This search looks for the biaxial strain in the (001) plane at which the in-plane stress of AlGa2Sb3 (C2/m) equals −3.0 GPa, to within 0.3 GPa. All runs are done with PBEsol in VASP 6.6.1. A run can be set up at -2, -1, +1 and +2 %, but not at any other setting.

The search starts at +2 %. The result is 2.5 GPa. The current result is too high, and more stretching needs more tensile stress. The search therefore continues with −1 %, which gives −1.4 GPa. A straight line through the last two points crosses the target at about −2.2 %. Of the available settings, −2 % is nearest. It gives −2.9 GPa. That meets the target within the tolerance, so the search finishes with three runs.

The following table gives each run in sequence, from first to last.

| strain (%) | in-plane stress (GPa) |
|---|---|
| 2 | 2.5 |
| −1 | −1.4 |
| −2 | −2.9 |